Using VASP with AM05, we calculate the density of 10 crystals that contain selenium, one at a time, looking for a value of 4.30 g/cm³ within 0.06 g/cm³. The following table gives the known mean atomic mass for each candidate.

| candidate | structure | mean atomic mass (u) |
|---|---|---|
| ZnCu2GeSe4 | I-42m | 72.6 |
| Be4Se3O | P-43m | 36.1 |
| Na3Tl2Ag3Se4 | Cm | 93.1 |
| Pb4TeSeS2 | Cmmm | 137.4 |
| Sn4TeSeS2 | Cmmm | 93.2 |
| Y2Se3 | P-3m1 | 82.9 |
| SrMgSe2 | P4/mmm | 67.5 |
| Cd2SeS | P-4m2 | 84.0 |
| Ga3CuP2Se2 | P-4m2 | 61.6 |
| K2Na3Ag3Se4 | Cm | 65.6 |

To guide the choice, we rely on earlier results for crystals that contain selenium: where the mean atomic mass is higher, the density is mostly higher as well. First, Y2Se3 is calculated, giving a density of 5.30 g/cm³. To bring the value down, we pick a crystal with a lower mean atomic mass: Ga3CuP2Se2, at 61.6 u. This gives 4.90 g/cm³. This is too high, so the next candidate should have a lower mean atomic mass: Be4Se3O, with 36.1 u. It gives 4.29 g/cm³. That is within the tolerance, so the search ends here after three runs.